**What strain along [001] under uniaxial stress gives Ba3ZrSn2O9 (P4/mmm) the minimum direct gap we are after**

The question was at which strain along [001] under uniaxial stress the minimum direct gap of Ba3ZrSn2O9 (P4/mmm) reaches 1.677 eV, to within 0.009 eV. I've tried to answer it with PBEsol calculations in Quantum ESPRESSO 7.5. Bear in mind that the only settings available for runs are -0.5, 0, +0.5 and +1 %.

A first calculation at -0.5 % came out at 1.793 eV.

The first run used a setting at one end of the range, and its result was too high. That leaves only the settings on one side, so I tried 0 % next, which gave 1.747 eV.

The change was in the right direction, only too small. The next run, further on at +0.5 %, gave 1.702 eV.

Going by a straight line through the two most recent runs, the target should lie near +0.78 %. I used the nearest available setting, +1 %, which gave 1.658 eV.

So the search ends without a match. The target, 1.677 eV, falls between the results for the neighbouring settings +0.5 % and +1 %, and neither is within the tolerance. The closest result is 1.658 eV, for +1 %. On a straight line between the two, the target would be met at about +0.78 %.

All the runs are set out below in chronological order.

```
strain (%)	minimum direct gap (eV)
-0.5	1.793
0	1.747
0.5	1.702
1	1.658
```